Which of 15 crystals that contain boron has a minimum direct gap of 2.060 eV, within 0.200 eV? The minimum direct gap is calculated for one candidate at a time with r2SCAN+SOC in the unnamed plane-wave code. For each candidate, the volume per atom is already known from earlier calculations:

| candidate | structure | volume per atom (Å³) |
|---|---|---|
| GaCu2BSe4 | I-4 | 19.3 |
| K2InBO4 | F-43m | 15.9 |
| K2GaBO4 | F-43m | 13.4 |
| AlCu2BSe4 | I-4 | 19.2 |
| InCu2BSe4 | I-4 | 20.6 |
| B4C | R-3m | 7.4 |
| BN | wurtzite | 5.9 |
| ScIn2BN4 | P3m1 | 13.1 |
| B3SbAsP | P3m1 | 14.4 |
| ScGa2BN4 | P3m1 | 10.8 |
| K2ScBO4 | F-43m | 15.1 |
| ScAl2BN4 | P3m1 | 10.3 |
| ScBN2 | R3m | 10.0 |
| YB3O6 | Ibam | 9.8 |
| ScB3N4 | P-43m | 7.8 |

The choice is guided by a trend seen in earlier results for crystals that contain boron: those with a larger volume per atom mostly show a smaller minimum direct gap.

The calculation for K2InBO4, the first candidate, gives 2.689 eV. That is too high, so a crystal with a larger volume per atom comes next: GaCu2BSe4, whose volume per atom is 19.3 Å³. It gives 1.260 eV. Since the value is too low, the search turns to a smaller volume per atom, choosing AlCu2BSe4 (19.2 Å³). It gives 1.805 eV. The search ended without a match. Judging by the results so far and the rule that guided the search, the wanted crystal should have a volume per atom between 15.9 Å³ and 19.2 Å³, but none of the untried candidates falls in that range. The closest result was that of AlCu2BSe4, at 1.805 eV.